Minimum direct gap of LiTaO3 (R3c) as a function of biaxial strain in the (10-10) plane

At which biaxial strain in the (10-10) plane does the minimum direct gap of LiTaO3 (R3c) come to 3.657 eV, within 0.004 eV? Runs with PBEsol in GPAW 26.7.0 were made to find out. The crystal structures had been relaxed with r2SCAN beforehand. Only the settings -1.6, -0.8, 0, +0.8 and +1.6 % were available for the runs.

The run at 0 % came first and gave 3.648 eV.

The result fell short of the target, but a single run gave no direction. A second run at +0.8 % gave 3.581 eV.

The direction was wrong. The next run was placed on the other side, at −0.8 %, and gave 3.657 eV.

The result fell within the tolerance, and no further runs were needed.